For BaO (rock salt), the aim was to find the share of Ba replaced by Sr at which the density came to 4.90 g/cm³, to within 0.05 g/cm³. This was done by calculations with MACE-MPA-0, using MACE. Calculations could be performed at 0, 25, 50, 75 and 100 %, and at these settings alone.

The value obtained in the first run, at 75 %, was 5.14 g/cm³. As the result lay above the target and the direction was not yet known, a second run was made at 100 %. This gave 4.90 g/cm³. This lay within the tolerance of the target, and the search ended there after two runs.